This search looked for the pressure that brought the lattice parameter c of HfZn2SnO6 (R3) to 13.747 Å, within 0.030 Å, using MACE-MPA-0+D3(BJ) calculations in MACE. Only 0, 4, 8 and 16 GPa were available as settings for the runs.

The first calculation was done at 0 GPa and gave 14.240 Å.

The last value was too high. The next setting, 8 GPa, was taken from the side indicated by the fact that pressure usually shortens the lattice parameters, and the run gave 13.967 Å.

The straight line through the two latest points met the target at about 14.4 GPa. At 16 GPa, the nearest available setting, the result was 13.733 Å.

Since this lay within the tolerance, the search was complete.